## Finding a crystal with a chosen change in volume per atom among point defects in crystals that contain sulfur

Which of 14 point defects in crystals that contain sulfur has a change in volume per atom of -2.9 %, within 0.1 %? We calculate the change in volume per atom for one candidate at a time, using r2SCAN in the unnamed plane-wave code.

We start from values found in earlier calculations. The following table gives the distance to the site's neighbours for each candidate.

```
candidate,crystal structure,defect,mean distance to neighbours (Å)
Rb4Ni3Pd3S8,C2,"Cr-doped, cell of 36 atoms",2.374
Ga2S3,P6_1,"Pb-doped, cell of 30 atoms",2.693
Zn2CdHgS4,P3m1,"Cu-doped, cell of 32 atoms",2.332
MgZnCd2S4,Pm,25% Cl,2.691
Zn4Cd2Te3S3,Cm,"Ga-doped, cell of 36 atoms",2.538
CdS,wurtzite,"W-doped, cell of 36 atoms",2.337
SiS2,I-42d,"Ga-doped, cell of 24 atoms",2.276
TiNbS4,Cmmm,"N-doped, cell of 24 atoms",1.996
Mg4TeS3,Pm,"Sb-doped, cell of 32 atoms",2.790
ZnAlPS,R3m,"B-doped, cell of 64 atoms",2.034
CdAg2SiS4,Pmn2_1,"Zn-doped, cell of 32 atoms",2.367
AlAgS2,P3m1,11.1% Ge,2.515
Cu3SbS4,I-42m,6.25% N,1.974
CuInS2,I-42d,10% Ga,2.316
```

For point defects in crystals that contain sulfur, earlier results suggest a pattern. Where the distance to the site's neighbours is larger, the change in volume per atom is mostly larger as well. We let this guide the search.

1. We start the search with W-doped CdS and obtain -0.6 %.
2. We are above the target, so the next crystal should have a smaller distance to the site's neighbours. B-doped ZnAlPS fits, with 2.034 Å, and gives -1.3 %.
3. Too high. To bring the value down, we move to a smaller distance to the site's neighbours. The next candidate is Cu3SbS4 with 6.25% N with 1.974 Å, and it gives -2.9 %.

This crystal meets the target of -2.9 %. The search took three runs.